We looked for the biaxial strain in its plane that brings the electron affinity of Bi2Sb2Te3Se3 (single layer) to 4.777 eV, with a tolerance of 0.020 eV, using PBE in GPAW. The runs were limited to -1.6, -0.8, 0, +0.8 and +1.6 %, so no other settings were available to us.

At 0 %, the result is 4.861 eV. This is higher than we want, and we need a second point to see which way to go. At -1.6 % we get 4.681 eV.

The linear estimate from the last two runs is about -0.75 %. We used -0.8 %, the nearest available setting, which gives 4.771 eV. This meets the target of 4.777 eV within the tolerance, which ends the search.

Below is a table of all the runs mentioned above, kept in the order in which they were run.

| strain (%) | electron affinity (eV) |
|---|---|
| 0 | 4.861 |
| -1.6 | 4.681 |
| -0.8 | 4.771 |